At what thickness of a film with (001) faces does the minimum direct gap of Li2TiF6 (P4_2/mnm) reach 5.366 eV, to within 0.010 eV? We answer this with r2SCAN+D3(BJ)-ATM calculations in the unnamed plane-wave code. Since calculations could be done at 4.5, 9.1, 13.6 and 18.1 Å only, the question must be answered among these values.

At 13.6 Å, the starting point, the result is 5.168 eV. The value is below the target. With only one point we cannot tell the direction, so we try 18.1 Å as well, which gives 5.144 eV. We moved away from the target, so we reverse and run at 4.5 Å. The result is 5.363 eV. The result is therefore acceptable and no further runs are needed.